Search over pressure for a target volume per atom of La2AlRuO6 (P4/mmm)

For La2AlRuO6 (P4/mmm), the question was at which pressure its volume per atom would equal 11.26 Å³, within 0.05 Å³. It was answered with PBE calculations run in VASP 6.6.1. The settings open to the runs were limited to 0, 5, 10 and 20 GPa.

The search began at 0 GPa, which gave 11.80 Å³.

At this point the result was too high. It is known that pressure lowers the volume per atom, so the search moved to 10 GPa. This gave 11.26 Å³. This met the target within the tolerance. In all, two runs were made.